# Si3Ge (R3m): choosing the biaxial strain in the (0001) plane to reach a given strain normal to the plane

I searched for the biaxial strain in the (0001) plane at which the calculated strain normal to the plane of Si3Ge (R3m) equals -0.984 % within 0.100 %. All runs used Tersoff in LAMMPS. I could run the calculations only at the following settings: -2, -1, +1 and +2 %.

At -2 %, the first calculation yielded 1.063 %. It is known that a crystal that is stretched in a plane usually gets thinner across it. Because the current value was too high, this pointed to -1 % as the next setting, and the run there gave 0.512 %. According to a linear estimate, the target lies at about +1.7 %. The run at +2 %, as close to this as the settings allow, gave -0.935 %. Since this value lies within the tolerance, no further runs were needed, and the search took three runs in total.

The runs described above are listed below in the order in which I carried them out.

\begin{tabular}{lr}
\hline
strain (\%) & normal strain (\%) \\
\hline
-2 & 1.063 \\
-1 & 0.512 \\
2 & -0.935 \\
\hline
\end{tabular}